Which of the 9 crystals of space group I-42d reaches a maximum zone-centre phonon frequency without LO shift of 555.0 cm⁻¹, within 20.0 cm⁻¹, follows from calculations with PET-OMAD-S+D3(BJ) in UPET 0.3.1, run for one candidate at a time. The candidates and their known mean atomic masses are as follows.

```
candidate  mean atomic mass (u)
GaAlSb2                      85
BeSnAs2                      69
InAuTe2                     142
ZnGeP2                       50
Hf2SiN4                      63
Zr2SiN4                      38
ZnGeAs2                      72
Be2SeS                       32
MgGeN2                       31
```

In earlier results for crystals of space group I-42d, the maximum zone-centre phonon frequency without LO shift is mostly lower when the mean atomic mass is higher. The candidates are chosen with this in mind.

The search starts with ZnGeAs2, whose maximum zone-centre phonon frequency without LO shift comes out at 277.4 cm⁻¹.

Since the value lies below the target, the search picks Be2SeS, whose mean atomic mass of 32 u is lower. It gives 643.9 cm⁻¹.

By a linear estimate, the target corresponds to a mean atomic mass of about 42 u. Of the candidates left, Zr2SiN4 with 38 u comes closest and returns 850.1 cm⁻¹.

With Zr2SiN4, the result drifts away from the target, so the rule based on the mean atomic mass does not hold here. Since the value lies above the target, the search picks BeSnAs2, whose mean atomic mass of 69 u is higher. It gives 560.3 cm⁻¹.

The crystal therefore fits the target, which ends the search.